Candidates are drawn from 9 crystals that contain tellurium, and for each in turn the mean nearest-neighbour distance is calculated with PET-MAD-S 1.6 in UPET 0.3.1. The aim is a value of 2.95 Å, within 0.02 Å.

The known mean atomic masses of the candidates are as follows.

```
candidate    structure  mean atomic mass (u)
Sn2Sb2Te4Se         Cm                 118.9
Pb5Te4Se          C2/m                 162.5
MgCdTe2           P3m1                  98.0
Zn2CdTe3          P3m1                 104.3
CuAg2TeS3I          Cm                  78.7
Cs4Hg2Te3S          Pm                 134.8
Sn3TeSe2          Immm                 106.9
Al2Cu2TeS3          C2                  50.6
CdPbTe2         Pmn2_1                 143.7
```

Within crystals that contain tellurium, earlier work shows that a larger mean nearest-neighbour distance is mostly found together with a higher mean atomic mass, and candidates are chosen accordingly.

The first candidate is Zn2CdTe3, with a mean nearest-neighbour distance of 2.67 Å. The result falls short of the target. The next candidate is therefore Cs4Hg2Te3S, whose mean atomic mass is higher at 134.8 u, and it yields 3.02 Å. Linear estimation from the last two results points to a mean atomic mass near 128.7 u. Sn2Sb2Te4Se, whose mean atomic mass is 118.9 u, is the closest left, and it gives 2.89 Å. The mean atomic mass of the wanted crystal should lie between 118.9 u and 134.8 u, on the evidence of the results so far and the rule behind the search. No untried candidate is to be found there, so the search stopped after three runs. The nearest result was 2.89 Å, for Sn2Sb2Te4Se.